The pressure needed for a chosen density in MgH2O2 (P-3m1)

For MgH2O2 (P-3m1), which pressure brings the density to 2.578 g/cm³, within 0.010 g/cm³? We calculate it with PBE+D3(BJ), using SIESTA. Any run has to use one of 0, 1.5, 3 and 6 GPa. Settings in between are not available.

The first run, at 0 GPa, gives 2.474 g/cm³. The current value is too low, and pressure raises the density. So the next run uses 1.5 GPa. The result is 2.531 g/cm³. A straight line through the last two runs reaches the target at about 2.7 GPa. The nearest available setting is 3 GPa, and it gives 2.581 g/cm³. That lands within the tolerance around the target 2.578 g/cm³, and we stop.